Matching a target defect formation energy among lead vacancies

We look for a defect formation energy of 1.5 eV, within 0.2 eV, among 12 lead vacancies. Each candidate is calculated in turn with PBE in VASP. From previous calculations, the outward shifts of the neighbours of the candidates are:

| candidate | crystal structure | defect | mean outward shift of neighbours (Å) |
|---|---|---|---|
| SnPb4Se3S2 | R-3m | Pb vacancy (site 2 of 2), cell of 29 atoms | 0.13 |
| MgPb2SeS2 | Immm | Pb vacancy, cell of 29 atoms | 0.08 |
| GePb | zinc blende | Pb vacancy, cell of 31 atoms | -0.93 |
| TiTaPb2O6 | P4/mmm | Pb vacancy, cell of 29 atoms | 0.03 |
| Au2PbP2 | Cmcm | Pb vacancy, cell of 29 atoms | -0.01 |
| ZrHfPb2O6 | R3m | Pb vacancy (site 2 of 2), cell of 29 atoms | 0.16 |
| TiPbSO2 | P4mm | Pb vacancy, cell of 29 atoms | 0.16 |
| AgPb | CsCl type | Pb vacancy, cell of 31 atoms | -0.54 |
| PbTiO3 | P4mm | Pb vacancy, +0.5% biaxial strain in the (001) plane, cell of 29 atoms | 0.10 |
| SnPb2SeS2 | P3m1 | Pb vacancy (next to 3 S and 3 Se), cell of 23 atoms | 0.21 |
| ZrTi2Pb3O9 | Pmm2 | Pb vacancy (site 1 of 2), cell of 29 atoms | 0.13 |
| Ti2SnPb3O9 | Pm | Pb vacancy (site 3 of 3), cell of 29 atoms | 0.22 |

The choice is guided by a trend seen earlier for lead vacancies. Those with a larger outward shift of the neighbours mostly show a higher defect formation energy.

The search begins with the Pb vacancy in TiTaPb2O6, whose defect formation energy is -1.5 eV.

Below the target. Next is the Pb vacancy in Ti2SnPb3O9, with an outward shift of the neighbours of 0.22 Å, which is larger. The calculation gives 3.8 eV.

The result is too high. We move to a crystal with a smaller outward shift of the neighbours, the Pb vacancy in MgPb2SeS2 (0.08 Å), which gives 1.9 eV.

After three runs, the search ends without a match. The results so far, together with the rule that guided the search, place the wanted outward shift of the neighbours between 0.03 Å and 0.08 Å, but none of the untried candidates falls in that range. The closest result was that of the Pb vacancy in MgPb2SeS2, at 1.9 eV.